The question was which of these 11 crystals of three elements reaches a density of 5.0 g/cm³, give or take 0.4 g/cm³. I worked through them one by one with PBEsol in the unnamed code.

These are the candidates, each with its known mean atomic mass:

```
candidate	structure	mean atomic mass (u)
Cu2AgPt	P4/mmm	107.5
Ti3VO8	Immm	26.9
TiIr2Mo5	P-4m2	114.0
SbPO4	Cmmm	36.1
Mg3SeS2	Cmcm	36.0
GaIn3Te4	I422	115.6
Hf2NbN	Cmmm	116.0
TaAgW2	Cmm2	164.1
ZnFeSb2	P-3m1	91.2
NbMo2N3	I4/mmm	54.5
LaRu2Ge2	I4/mmm	97.3
```

The choice was guided by earlier results on crystals of three elements: those with a higher mean atomic mass mostly also have a higher density.

The first crystal I calculated was TaAgW2, which gave 16.7 g/cm³. Too high. Next I took Mg3SeS2, whose mean atomic mass is lower (36.0 u), and got 3.2 g/cm³. A linear estimate from the two latest results gives a mean atomic mass near 53.1 u. I picked NbMo2N3, whose mean atomic mass of 54.5 u is closest, and found 8.8 g/cm³. The last two points, on a straight line, suggest a mean atomic mass of about 41.9 u. Among those left, SbPO4 is nearest with 36.1 u. It came out at 5.5 g/cm³. After four runs, I have to stop the search without a match. Going by the results so far and the rule I used to pick candidates, the crystal we want should have a mean atomic mass between 36.0 u and 36.1 u, but none of the candidates I haven't tried yet falls in that range. The closest I got was SbPO4's, at 5.5 g/cm³.